This section determines the biaxial strain in the (0001) plane for which the volume per atom of AlAs (wurtzite) is 24.7 Å³ within 0.1 Å³. All runs use PBE in GPAW. Runs are available at -3, -1.5, 0, +1.5 and +3 % and at no intermediate or further settings.

The first calculation is done at 0 % and gives 23.6 Å³. It is known that stretching a crystal usually gives it more volume. With the current value too low, this points to +1.5 % as the next setting. The run gave 24.1 Å³. A straight line through the last two runs reaches the target at about +3.3 %. The nearest available setting is +3 %, which gives 24.7 Å³. Since this is close enough to 24.7 Å³, the search is complete.